# Finding the pressure that gives VMoSe3S (P3m1) the wanted density of states at the Fermi level

At which pressure does the density of states at the Fermi level of VMoSe3S (P3m1) reach 0.37 states/eV per atom, within 0.01 states/eV per atom? We answer this with calculations using LDA in SIESTA. Keep in mind that the structures were first relaxed with PBE+D3(BJ), and only then were the values calculated with another method. Only the settings 0, 1, 2 and 3 GPa can be used for the runs, so we have to pick from this list.

We start at 0 GPa and get 0.34 states/eV per atom. Here is what we know so far: the first run used the end of the range, and its value is too low. The remaining settings all lie on one side of it. Trying 2 GPa next, we get 0.40 states/eV per atom.

A straight line through the last two runs reaches the target at about 1.0 GPa. The nearest setting available is 1 GPa, and it gives 0.37 states/eV per atom. That is close enough to the target of 0.37 states/eV per atom, so the search stops here after three runs.